We seek the biaxial strain in the (010) plane that brings the density of Si2N2O (Cmc2_1) to 2.722 g/cm³. The tolerance is 0.007 g/cm³. Calculations use PBEsol in VASP 6.6.1. Calculations are available only at 0, +1.2, +2.4 and +3.6 %.

At 0 %, the result is 2.773 g/cm³.

Because stretching a crystal usually lowers its density, a result that is too high points to +2.4 %. That setting gives 2.676 g/cm³.

A linear estimate from the last two runs gives about +1.3 %. We run at +1.2 %, the closest setting, and obtain 2.723 g/cm³.

The result lies within the tolerance. The search ends after three runs.

All runs described above are listed below in order.

| strain (%) | density (g/cm³) |
|---|---|
| 0 | 2.773 |
| 2.4 | 2.676 |
| 1.2 | 2.723 |